**Finding the pressure that gives TiSiO4 (P-3m1) a chosen minimum direct gap**

Aim of this experiment: find the pressure that brings the minimum direct gap of TiSiO4 (P-3m1) to 3.369 eV (tolerance 0.006 eV). Method: PBE, as implemented in Quantum ESPRESSO. In this protocol, the allowed settings are fixed to 0, 2, 4, 6 and 8 GPa. Intermediate settings cannot be run.

Run 1 is made at 4 GPa. Result: 3.343 eV. That is too low. With one run we cannot tell which way to go, so a second run is made at 2 GPa. It gives 3.314 eV.

A straight line through the last two runs reaches the target at about 5.8 GPa. The nearest available setting is 6 GPa, which gives 3.369 eV. The target is reached within the tolerance after three runs, and the search is complete.